Density of YbNi2Ge2 (I4/mmm) as a function of strain along [001] under uniaxial stress

The question is which strain along [001] under uniaxial stress gives YbNi2Ge2 (I4/mmm) a density of 9.09 g/cm³, allowing 0.01 g/cm³. It is settled by r2SCAN calculations in VASP. Of all possible settings, only -1.5, 0, +1.5 and +3 % are covered by calculations.

A first calculation at 0 % returns 9.13 g/cm³. The value so far is too high. Since stretching a crystal usually lowers its density, the next setting is +1.5 %, on the side this points to. It gives 9.09 g/cm³. The search is complete after two runs, since the result lies within the tolerance.